Using VASP 6.6.1 at the LDA level, we looked for a crystal among 11 crystals of space group Pmm2 whose band gap is 2.373 eV, within 0.090 eV, one calculation at a time. Before the calculations, the structures were relaxed using r2SCAN+D3(BJ).

Each candidate's mean atomic mass, already known, is given below.

```
candidate	mean atomic mass (u)
AlGa2BN4	29.16
NbMo3Se8	84.38
AlBN2	16.45
TaW2MoS8	75.09
AlB3SbN3	27.90
AlB3PN3	16.55
AlGa2BAs4	59.62
Zr3TiSe8	79.44
CdSn5O6	66.83
NbWMo2Se8	91.70
AlB3AsN3	22.04
```

For crystals of space group Pmm2, earlier results show that a higher mean atomic mass mostly goes with a smaller band gap. The choice of candidate follows this.

The search starts with AlGa2BAs4, giving 0.308 eV. Since the value falls short, we chose AlB3PN3, with a lower mean atomic mass of 16.55 u, and obtained 1.460 eV. That is too low, so next is a crystal with a lower mean atomic mass: AlBN2, at 16.45 u. It gives 2.398 eV. This is the crystal sought, so the search ends here.